### Finding the biaxial strain in the (001) plane that gives MnPt7 (Cmmm) a chosen in-plane stress

The question is this. At what biaxial strain in the (001) plane does the in-plane stress of MnPt7 (Cmmm) reach −4.8 GPa, within 0.4 GPa? We answer it with PBEsol calculations in VASP. We can only run the calculations at -1.5, -0.75, +0.75 and +1.5 %.

Run one, at +0.75 %, returns 1.9 GPa.

So far the value is too high. Since more stretching needs more tensile stress, the search moves to −0.75 %. The result is −2.2 GPa.

Fit a straight line to the last two points. It meets the target at about −1.70 %. So the next run is at −1.5 %, the nearest setting, and gives −4.8 GPa.

That is close enough to −4.8 GPa. The search stops after three runs.